# Locating a required effective hole mass among crystals of space group P3m1

Among 13 crystals of space group P3m1, a crystal with an effective hole mass of 0.336 mₑ, within 0.020 mₑ, is sought. Candidates are calculated one after another with SCAN, using VASP. The minimum direct gap of each candidate is known from earlier calculations and is listed below.

| candidate | minimum direct gap (eV) |
|---|---|
| Mg4Te3Se | 2.577 |
| Pb4Te3Se | 1.265 |
| Mg2PI | 2.877 |
| Al2BP3 | 1.634 |
| AlGaInP3 | 1.454 |
| Zr2Si3C5 | 1.129 |
| AlGaInAs3 | 0.396 |
| Al3SbAs2 | 1.091 |
| Cd4Te3Se | 0.671 |
| SrAlSnH | 1.402 |
| InB2PN2 | 0.631 |
| AlInAsP | 1.235 |
| La2YScO6 | 4.102 |

For crystals of space group P3m1, the effective hole mass is mostly larger where the minimum direct gap is larger, according to earlier results. This relation informs the selection.

For AlGaInAs3, the first candidate, the result is 0.109 mₑ.

The result lies below the target. Moving to a larger minimum direct gap, the next candidate is Cd4Te3Se (0.671 eV), which gives 0.207 mₑ.

A straight line through the last two results puts the target at a minimum direct gap of about 1.033 eV. Of the remaining candidates, Al3SbAs2 comes closest (1.091 eV), and it gives 0.243 mₑ.

From the last two results, a straight line gives a minimum direct gap of about 2.176 eV as the estimate for the target. The candidate closest to it among those remaining is Mg4Te3Se (2.577 eV), for which the calculation gives 0.563 mₑ.

A linear estimate through the last two points indicates a minimum direct gap of about 1.523 eV for the target. The remaining candidate nearest to this is AlGaInP3, at 1.454 eV, which gives 0.276 mₑ.

The straight line defined by the two most recent results reaches the target at a minimum direct gap near 1.689 eV. Accordingly, Al2BP3 is calculated next, its minimum direct gap of 1.634 eV being the closest among those left. The result is 0.355 mₑ.

This satisfies the tolerance, so the crystal is the one sought. The search required six runs in total.